Which of 12 crystals of space group Cm reaches a formation energy of -0.9922 eV/atom within 0.0500 eV/atom? We answer this by calculating each candidate in turn with r2SCAN+D3(BJ) in VASP.

Previous calculations supply the volume per atom for each candidate, listed here.

| candidate | volume per atom (Å³) |
|---|---|
| NbW3SeS7 | 18.49 |
| MgSn5O6 | 16.98 |
| BiSbS3 | 25.22 |
| W2MoSe2S4 | 18.80 |
| Zr2Se3S | 24.88 |
| Ga6Se5S | 23.99 |
| Bi2As4Te8Se | 29.77 |
| InBi2SbS6 | 24.75 |
| In4Se3S | 28.79 |
| Sb4Te2Se3S | 28.33 |
| HfSn2Se5S | 25.68 |
| In3Se2S | 28.50 |

The choice follows a trend in earlier results for crystals of space group Cm: a larger volume per atom usually comes with a higher formation energy.

We begin with MgSn5O6, which gives -1.6094 eV/atom.

Since the value lies below the target, we choose a larger volume per atom and calculate Ga6Se5S (23.99 Å³), which gives -0.6999 eV/atom.

The result exceeds the target. We therefore pick W2MoSe2S4, whose volume per atom is smaller at 18.80 Å³, and obtain -0.8901 eV/atom.

Too high. The next candidate, NbW3SeS7, has a smaller volume per atom (18.49 Å³) and yields -1.0062 eV/atom.

It is the crystal the search is after, so no further candidate is checked.